Finding the right volume per atom among crystals that contain rhodium

The goal was to find, among 8 crystals that contain rhodium, a crystal with a volume per atom of 12.82 Å³, give or take 0.20 Å³. Candidates were calculated one by one with optB88-vdW in VASP 6.6.1.

The known mean atomic mass of the candidates is shown in the following table.

```
candidate    structure  mean atomic mass (u)
NbRh            P4/mmm                  97.9
Li4AlGaRh2       P-4m2                  41.3
YRh          CsCl type                  95.9
GaRh5P          P4/mmm                  87.9
Li2InRhO4        P-3m1                  37.0
Ta3Rh            Pm-3n                 161.4
RhRe            P4/mmm                 144.6
Ga3Rh       Cu3Au type                  78.0
```

Earlier results for crystals that contain rhodium showed that those with a higher mean atomic mass mostly had a larger volume per atom, and this guided the choice.

The first candidate was NbRh, with a volume per atom of 15.82 Å³. Since the value was above the target, Li4AlGaRh2 was tried next, with a lower mean atomic mass of 41.3 u. The result was 13.36 Å³. With the result too high, the next pick was Li2InRhO4, whose mean atomic mass was lower at 37.0 u. It gave 12.81 Å³. This was the crystal in question, since its value lay within the tolerance of the target.